**Finding a chosen bulk modulus in one of the crystals of space group P2/m that contain tin**

Candidates: 9 crystals of space group P2/m that contain tin. Wanted: a bulk modulus of 84 GPa, tolerance 7 GPa. The bulk modulus is computed candidate by candidate with PBE in the unnamed code.

The following table gives the volume per atom of each candidate. All values come from earlier calculations.

```
candidate   volume per atom (Å³)
Si3SnO8                      9.1
Cu3PtSn4                    19.8
NaLiSn4As4                  25.6
SiGeSn2O8                   10.7
Sn4Te2SeS                   29.5
Ca4SnPbO8                   13.8
GeSn3O8                     11.9
SiGe2SnO8                   10.0
SiSn3O8                     11.4
```

Among crystals of space group P2/m that contain tin, a larger volume per atom mostly goes with a lower bulk modulus. This is known from earlier results. The search uses it to pick candidates. First: NaLiSn4As4. Result: 33 GPa. The result is below the target. Cu3PtSn4 has a smaller volume per atom (19.8 Å³) and is tried next. It gives 87 GPa. Cu3PtSn4 meets the target with 87 GPa. The search took two runs.